# Searching crystals that contain nitrogen for a chosen minimum direct gap

In this example we search 14 crystals that contain nitrogen for one with a minimum direct gap of 1.55 eV, within 0.10 eV. Each candidate's minimum direct gap is calculated in turn with revTPSS in VASP.

The table below lists the mean nearest-neighbour distance of each candidate, taken from earlier calculations.

<table>
<tr><th>candidate</th><th>mean nearest-neighbour distance (Å)</th></tr>
<tr><td>ScGaN2 (P3m1)</td><td>1.996</td></tr>
<tr><td>Ca3BiN (Pm-3m)</td><td>2.655</td></tr>
<tr><td>Sc2GaN3 (P-3m1)</td><td>2.201</td></tr>
<tr><td>TaNbN2 (C2)</td><td>2.210</td></tr>
<tr><td>CaZn2N2 (P-3m1)</td><td>2.174</td></tr>
<tr><td>Mg4HfSi2SnN8 (P1)</td><td>1.871</td></tr>
<tr><td>ZrCdN2 (R-3m)</td><td>2.294</td></tr>
<tr><td>Mg4ZrSi2SnN8 (P1)</td><td>1.873</td></tr>
<tr><td>SrTiN2 (P4/nmm)</td><td>2.085</td></tr>
<tr><td>Al2GaN3 (I4/mmm)</td><td>2.033</td></tr>
<tr><td>AlN (wurtzite)</td><td>1.894</td></tr>
<tr><td>YSc4In3N8 (Pm)</td><td>2.281</td></tr>
<tr><td>GaN (NiAs type)</td><td>2.133</td></tr>
<tr><td>AlB2PN2 (I-4m2)</td><td>1.775</td></tr>
</table>

We can use earlier results for crystals that contain nitrogen here: those with a larger mean nearest-neighbour distance mostly have a smaller minimum direct gap, so this guides the choice. The search starts with TaNbN2, for which we obtain 0.62 eV. Since the value is too low, we look for a smaller mean nearest-neighbour distance. Al2GaN3 has 2.033 Å, and its result is 3.54 eV. The last two results define a straight line that reaches the target at a mean nearest-neighbour distance of about 2.154 Å. CaZn2N2, with 2.174 Å, is the closest of the remaining crystals, and it gives 0.65 eV. Fitting a straight line to the last two results, we expect the target near a mean nearest-neighbour distance of 2.130 Å. We try GaN, the nearest remaining candidate at 2.133 Å, and get 1.58 eV. That falls within the tolerance, so the search among the crystals is complete.